This workflow searches 15 crystals that contain germanium for one whose band gap equals 3.8 eV to within 0.2 eV, calculating candidates one after another with mBJ in VASP. The structures used here were relaxed beforehand with r2SCAN, a separate method from the one used for the properties. The following table lists the known mean atomic mass of each candidate.

```
candidate       structure  mean atomic mass (u)
Mg2GeSnP4             I-4                 45.48
Ge2SnTe2Se             Cm                 99.69
Zn3CdSi2Ge2O12         P1                 35.10
Si5GeN8                Pm                 23.22
ZrTiGe2O6            Pmm2                 38.03
ZnCu2GeSe4          I-42m                 72.62
ZrSiGe2O6            Pmm2                 36.06
ZnCu2GeTe4           Ama2                 96.94
Ag4SiGeS6              P1                 60.38
HfGe3O8              Cmmm                 43.70
GeSnO4               Cmmm                 42.56
SiGe2                Imma                 57.78
Mg2GeSnO6              R3                 33.59
BeGeAs2             I-42d                 57.87
Si5Ge2SnC4             R3                 37.70
```

Earlier results for crystals that contain germanium indicate that a higher mean atomic mass mostly goes with a smaller band gap, and the workflow uses this to choose among the candidates. For Ag4SiGeS6, the first crystal calculated, the band gap is 1.7 eV. With the last result too low, Mg2GeSnO6 is chosen next for its lower mean atomic mass of 33.59 u. Its calculation gives 5.1 eV. The linear estimate from the last two results is a mean atomic mass of about 43.83 u. Among those left, HfGe3O8 lies closest (43.70 u) and gives 3.8 eV. With this value the crystal meets the requirement, and no further candidates need to be calculated.